The question here is at which share of Pb replaced by Ag the mean nearest-neighbour distance of Pb (bcc) comes to 3.4226 Å, to within 0.0300 Å. Calculations with EAM in LAMMPS 22 Jul 2025 are used to find it. For this question, results are available only for 0, 25, 50, 75 and 100 %.

The first run, at 100 %, gives 2.8420 Å. Since the first run sat at an extreme setting and gave too low a value, only one direction is left to search. The next run used 75 %. It gave 2.9748 Å. We moved in the right direction but did not go far enough. The next run is at 50 %, further on, and gives 3.1096 Å. The direction was right, but the target is not yet reached. Going on to 25 %, we obtain 3.2725 Å. A linear estimate from the last two runs points to about 2 %. The nearest setting we can use is 0 %, and it gives 3.4319 Å. With this, the target of 3.4226 Å is met within the tolerance, and we stop.

Let us collect the runs from this section in one table, keeping the order in which they were done.

```
share replaced (%),mean nearest-neighbour distance (Å)
100,2.8420
75,2.9748
50,3.1096
25,3.2725
0,3.4319
```